This memo records a search among 15 crystals that contain antimony for a density of 5.138 g/cm³ within 0.100 g/cm³, calculating one candidate at a time with SevenNet-l3i5+D3(BJ) in SevenNet 0.13.0. Known mean atomic mass for all candidates:

| candidate | structure | mean atomic mass (u) |
|---|---|---|
| SiSbS3 | R-3 | 49 |
| NaLiNbSbO6 | R3 | 34 |
| Li3Sb | Fm-3m | 36 |
| GaInSb2 | P3m1 | 107 |
| ScSbO4 | I-4 | 38 |
| InAlSb2 | Pmn2_1 | 96 |
| AlIn3Sb4 | Cm | 107 |
| SbBrO | P4/nmm | 73 |
| AlIn2Sb3 | P3m1 | 104 |
| Sb2Te2Se | C2/m | 116 |
| Bi3SbBr4O4 | I4mm | 94 |
| In3SbAs2 | P3m1 | 103 |
| Sb4Te4SeS | Pm | 111 |
| Bi2Sb2Se3S3 | Cm | 99 |
| Sr2Ca2BiSbO | I4mm | 86 |

Earlier results for crystals that contain antimony show that a higher mean atomic mass mostly goes with a higher density. This guides the choice among crystals that contain antimony. The search starts with Bi3SbBr4O4, which gives 7.666 g/cm³. The result is above the target, so the next candidate has a lower mean atomic mass: Li3Sb, at 36 u. It gives 3.645 g/cm³. By a linear estimate from the last two results, the target lies at a mean atomic mass near 58 u. SiSbS3, at 49 u, is the closest remaining candidate and gives 3.700 g/cm³. Since the value falls short of the target, Sr2Ca2BiSbO is chosen next for its higher mean atomic mass of 86 u. Result: 5.165 g/cm³. This is the crystal sought, and the search ends.